# How the biaxial strain in the (001) plane controls the strain normal to the plane of GaCuS2 (I-42d)

We seek the biaxial strain in the (001) plane at which GaCuS2 (I-42d) has a strain normal to the plane of 0.852 %. A deviation of 0.200 % is accepted. The strain normal to the plane is calculated with r2SCAN, using the unnamed code. The choice of setting is limited. A run can be made at -1.5, -0.75, +0.75 and +1.5 % only.

We begin at -1.5 %. The result is 1.747 %. The current value is too high. We recall that a crystal that is stretched in a plane usually gets thinner across it. This points to -0.75 % as the next setting, and the calculation gives 0.873 %. The target of 0.852 % is thus met. The search required two runs.